For Si4Ge3Sn3 (Imm2), the aim was to find the strain along [010] under uniaxial stress at which the volume per atom reaches 25.514 Å³, to within 0.009 Å³. The calculations were made with GFN1-xTB in tblite. The calculations can only be carried out at -0.75, 0, +0.75 and +1.5 %, so the answer is limited to these settings.

The first run, at 0 %, gave 25.575 Å³.
It is known that stretching a crystal usually gives it more volume. As the value was too high, the next run used -0.75 %, and the result was 25.510 Å³.
With this result the target is met within the tolerance, after two runs.